**The volume per atom of MgGeO3 (Pnma) as a function of biaxial strain in the (001) plane, with a search for a target value**

I look for the biaxial strain in the (001) plane at which the volume per atom of MgGeO3 (Pnma) comes to 9.681 Å³, within 0.009 Å³, using SevenNet-l3i5 in SevenNet. The available settings are -0.5, 0, +0.5 and +1 %, and I have no runs between them.

At -0.5 %, the first result is 9.488 Å³.

The value so far is too low. Since stretching a crystal usually gives it more volume, I moved to 0 %, which gave 9.550 Å³.

The last two runs, joined by a straight line, point to about +1.06 %. I take +1 % as the nearest setting and obtain 9.676 Å³.

It meets the target of 9.681 Å³ within the tolerance, so I made no further runs.